## Selecting from films that contain nitrogen on the basis of ionisation energy

The aim is to identify, from 15 films that contain nitrogen, a crystal whose ionisation energy equals 3.21 eV with a tolerance of 0.10 eV. Candidates are calculated one after another with PBE in GPAW 26.7.0. The candidates are listed below together with their mean nearest-neighbour distance, as obtained in earlier calculations.

```
candidate	crystal structure	film	mean nearest-neighbour distance (Å)
AlIn5N6(10-10)	P31m	5.3 Å	2.0295
YN(001)	rock salt	14.7 Å	2.3799
AlN(110)	zinc blende	7.8 Å	1.8565
NbNO(110)	I4_1md	7.0 Å	1.8733
NaGeN(11-20)	P6_3mc	9.3 Å	2.0921
Al2PN(11-20)	R3m	7.0 Å	1.9840
AlB2N3(100)	Imm2	6.8 Å	1.5816
ZnGeN2(100)	Pna2_1	13.8 Å	1.8863
Al3PN2(110)	Cmc2_1	15.1 Å	1.9746
Ge2N2O(110)	Imm2	8.8 Å	1.7968
Al2InP2N(11-20)	P3m1	7.5 Å	2.1772
Ge2SnN4(010)	P2_1/m	8.1 Å	1.8636
BN(110)	zinc blende	3.8 Å	1.4876
Ge6P2N4O3(110)	–	9 Å, P at the surface	1.8606
Si2GeN4(100)	P2_1/m	13.5 Å	1.7484
```

In the case of films that contain nitrogen, earlier work shows that a larger mean nearest-neighbour distance is largely associated with a lower ionisation energy, and the search is steered accordingly. The first candidate, AlN(110), gives an ionisation energy of 5.47 eV. With the value too high, a larger mean nearest-neighbour distance is sought, and YN(001) (2.3799 Å) is selected. It returns 3.22 eV. This crystal thus satisfies the target, and the search ends after two runs in total.